**Identification of a crystal with a prescribed elastic constant C33 among crystals that contain indium**

Calculations with r2SCAN+rVV10 in the unnamed code are used to find, among 11 crystals that contain indium, a crystal whose elastic constant C33 equals 327.0 GPa to within 20.0 GPa. Only one candidate is calculated at a time.

The candidates are listed below together with their volume per atom, taken from earlier calculations.

```
candidate   structure  volume per atom (Å³)
InAgO2           R-3m                14.572
ScInGe2S5        P3m1                21.962
In4Se3S          P3m1                28.764
YAlInN3          P3m1                11.767
AlInCu2O4       P-3m1                11.642
ScInO3            R-3                12.117
InSe         P6_3/mmc                29.571
YGaInN3          P3m1                12.113
AlGa2In2P5      I-4m2                22.226
YScInN3          P3m1                12.768
InGe2SbS5        P3m1                22.136
```

For crystals that contain indium, a larger volume per atom has been found in earlier results to go mostly with a lower elastic constant C33, and the selection was guided accordingly. The first candidate is ScInGe2S5, for which an elastic constant C33 of 24.3 GPa is obtained. As the value falls short of the target, a candidate with a smaller volume per atom is chosen, namely AlInCu2O4 (11.642 Å³), which yields 478.2 GPa. A straight line through the last two results places the target at a volume per atom of about 15.080 Å³. Of the remaining candidates, InAgO2 (14.572 Å³) comes closest and gives 336.4 GPa. This is within the tolerance of the target, 327.0 GPa, and this crystal is therefore identified as the one sought. The search ended after three runs.